## Setting the minimum direct gap of ScGa2InO6 (R3) by biaxial strain in the (0001) plane

The minimum direct gap of ScGa2InO6 (R3) depends on the biaxial strain in the (0001) plane. Target: 2.812 eV, tolerance 0.020 eV. Each run is a PBEsol calculation in VASP. We can run at 0, +0.75, +1.5 and +2.25 % and at no other setting.

At 0 %, the first calculation gives 2.967 eV.
Too high on the first run, which used an end setting. The remaining settings all lie on one side. Next: +0.75 %. Result: 2.824 eV.
The target was 2.812 eV. This result is within the tolerance, so the search stops.